Searching crystals of space group P4mm for a target minimum direct gap

Among 8 crystals of space group P4mm, one with a minimum direct gap of 0.5 eV (tolerance 0.1 eV) is wanted. Candidates are calculated singly with rSCAN in GPAW. Structures come from an earlier relaxation with rev-vdW-DF2.

The table below lists the known mean atomic mass for every candidate.

| candidate | mean atomic mass (u) |
|---|---|
| GeSnO2 | 55.83 |
| ZnSnO2 | 54.02 |
| Al2TlPC | 60.27 |
| GeSnSe2 | 87.32 |
| AlSbO3 | 39.35 |
| CdSnO2 | 65.78 |
| MgSnO2 | 43.75 |
| LiSbO2 | 40.17 |

In earlier results for crystals of space group P4mm, the minimum direct gap is mostly smaller where the mean atomic mass is higher. The search relies on this within these crystals.

First, MgSnO2 is calculated, giving a minimum direct gap of 2.4 eV. That is too high, so a crystal with a higher mean atomic mass comes next: GeSnSe2, with a mean atomic mass of 87.32 u. It gives 0.5 eV. With this result, the sought crystal is found and the search is complete.